### Matching a target minimum direct gap within a set of crystals that contain silicon

Goal: a minimum direct gap of 2.4 eV, within 0.2 eV. Candidates: 9 crystals that contain silicon. Method: r2SCAN in the unnamed code, one candidate per run.

Each candidate's mean nearest-neighbour distance has been calculated before. The values are listed below.

| candidate | structure | mean nearest-neighbour distance (Å) |
|---|---|---|
| Si3N4 | I-43d | 1.74 |
| Si2Ge2Sn | R3m | 2.44 |
| Ca3SiSe | Imma | 2.85 |
| TiSi3O8 | Immm | 1.78 |
| Y2SiGeO7 | Cm | 1.78 |
| Si2GeSnO8 | P1 | 1.68 |
| HfSiC2 | P6_3mc | 1.95 |
| SiGeO4 | P2 | 1.65 |
| KSi2BO6 | P2_12_12_1 | 1.65 |

Earlier results for crystals that contain silicon show that a larger mean nearest-neighbour distance mostly goes with a smaller minimum direct gap. This guides the choice.

For Si2Ge2Sn, the first candidate, the minimum direct gap is 0.2 eV. Below the target. Next candidate: TiSi3O8, with a smaller mean nearest-neighbour distance of 1.78 Å. Result: 2.3 eV. So this is the crystal we were looking for.